**Finding the biaxial strain in the (0001) plane that gives AlGa2InO6 (R3) a chosen birefringence**

For AlGa2InO6 (R3), a birefringence of -0.0472 is targeted, with a tolerance of 0.0020. The biaxial strain in the (0001) plane is varied, and each setting is calculated with PBEsol in VASP. The available runs cover the settings -2.4, -1.2, 0, +1.2 and +2.4 %. No other setting can be run.

Starting at 0 %, the calculation returns -0.0262.

Since the value is too high and one run gives no direction, the next run is at -2.4 %. It yields 0.0015.

The result moved away from the target. The search therefore turns to +1.2 %, on the opposite side, which gives -0.0378.

Following a straight line through the two latest results, the target should lie near +2.1 %. The run is made at +2.4 % and yields -0.0473.

This value is within the tolerance. The search ends after four runs.

For reference, the following table gathers the runs in their original order.

| strain (%) | birefringence, extraordinary less ordinary index |
|---|---|
| 0 | -0.0262 |
| -2.4 | 0.0015 |
| 1.2 | -0.0378 |
| 2.4 | -0.0473 |